# Looking for a target ionisation energy among films that contain silicon

Using PBE in VASP, we calculate the ionisation energy of 11 films that contain silicon one by one until one comes within 0.100 eV of 4.549 eV.

The table below lists the mean nearest-neighbour distance for each candidate, as found in earlier calculations.

```
candidate        crystal structure   film  mean nearest-neighbour distance (Å)
SiO2(001)                   rutile  4.0 Å                               1.6668
SiGeO4(010)                 P2_1/c  8.7 Å                               1.7769
Mg2SiSnN4(100)                 I-4  9.5 Å                               1.8734
ZnSiSb2(11-20)                P3m1  8.6 Å                               2.5766
Si2SnC3(100)                  Imm2  6.5 Å                               1.8742
Al2Ga2SiO8(001)               C2/m  7.5 Å                               1.8138
Y2Si2O7(110)                  C2/m  5.4 Å                               1.7456
SiSe2(110)                   I-42d  8.0 Å                               2.2304
MgSiN2(11-20)                  R3m  9.3 Å                               1.7759
SrCaSi(001)                   Pnma  9.1 Å                               3.0380
MgSiO3(001)                   C2/c  7.4 Å                               1.6956
```

For films that contain silicon, earlier results suggest that the mean nearest-neighbour distance and the ionisation energy tend to move in opposite directions: a larger mean nearest-neighbour distance mostly means a lower ionisation energy. That guides which candidate to try.

The first candidate is SiGeO4(010), and its ionisation energy comes out as 8.392 eV. That is too high, so we pick a crystal with a larger mean nearest-neighbour distance next: ZnSiSb2(11-20), whose mean nearest-neighbour distance is 2.5766 Å. It gives 4.515 eV. With 4.515 eV, ZnSiSb2(11-20) is within range of 4.549 eV. The search needed two runs.